For Si2N2O (Cmc2_1), we vary the biaxial strain in the (001) plane until the band gap matches 5.36 eV within 0.04 eV. All runs use PBE in GPAW 26.7.0 with local orbitals. The geometries stem from an earlier relaxation at the PBEsol level. The available settings are limited to -2.4, -1.2, 0, +1.2 and +2.4 %.

A first run at 0 % gives a value of 5.18 eV. Since one run alone does not reveal the direction and the value is too low, we try +1.2 % next and obtain 4.99 eV. From a straight line through the two most recent runs, the target lies at roughly -1.1 %. At -1.2 %, the closest available setting, we find 5.37 eV. This satisfies the tolerance, and the search concludes.